# Selecting one of the films that contain magnesium by its ionisation energy

The aim is to find, among 11 films that contain magnesium, one whose ionisation energy is 5.7 eV within 0.1 eV. Candidates are done one at a time, with TASK in VASP. The structures were relaxed with HSE06 before these calculations.

Earlier calculations give the band gap for each candidate. They are listed below.

```json
[
  {"candidate": "BaMg2As2(11-20)", "crystal structure": "P-3m1", "film": "13.4 Å", "band gap (eV)": 2.4},
  {"candidate": "SrMg2As2(11-20)", "crystal structure": "P-3m1", "film": "17.6 Å", "band gap (eV)": 2.6},
  {"candidate": "MgGeO3(10-11)", "crystal structure": "R-3", "film": "8.2 Å", "band gap (eV)": 4.4},
  {"candidate": "MgNiO3(0001)", "crystal structure": "R-3", "film": "4.5 Å", "band gap (eV)": 1.8},
  {"candidate": "MgSiO3(110)", "crystal structure": "Cmcm", "film": "10.3 Å", "band gap (eV)": 5.6},
  {"candidate": "Mg3N2(10-10)", "crystal structure": "P6_3/mmc", "film": "9.0 Å", "band gap (eV)": 1.4},
  {"candidate": "MgTe(11-20)", "crystal structure": "NiAs type", "film": "6.3 Å", "band gap (eV)": 2.8},
  {"candidate": "MgZn2P2(11-20)", "crystal structure": "P-3m1", "film": "9.8 Å", "band gap (eV)": 1.7},
  {"candidate": "MgSn2Pb2Se5(100)", "crystal structure": "Imm2", "film": "8.3 Å", "band gap (eV)": 1.9},
  {"candidate": "MgS(11-20)", "crystal structure": "wurtzite", "film": "10.1 Å", "band gap (eV)": 5.8},
  {"candidate": "Mg2CdSe3(010)", "crystal structure": "Cc", "film": "6.3 Å", "band gap (eV)": 3.8}
]
```

Earlier results on films that contain magnesium give a trend. Where the band gap is larger, the ionisation energy is mostly higher. The choice of candidate follows it.

The search starts with MgS(11-20). The result is 6.8 eV.

The result lies above the target. Next is MgGeO3(10-11), with a smaller band gap of 4.4 eV. It gives 6.0 eV.

A straight line through the last two results reaches the target at a band gap near 3.9 eV. The closest candidate still left is Mg2CdSe3(010) (3.8 eV), which gives 6.2 eV.

This is a step away from the target, contrary to the rule of thumb. The band gap of Mg2CdSe3(010) did not predict it well. The search continues. Since the result is above the target, we pick MgTe(11-20), with a smaller band gap of 2.8 eV. Result: 5.7 eV.

This crystal matches the target. The search ends after four runs.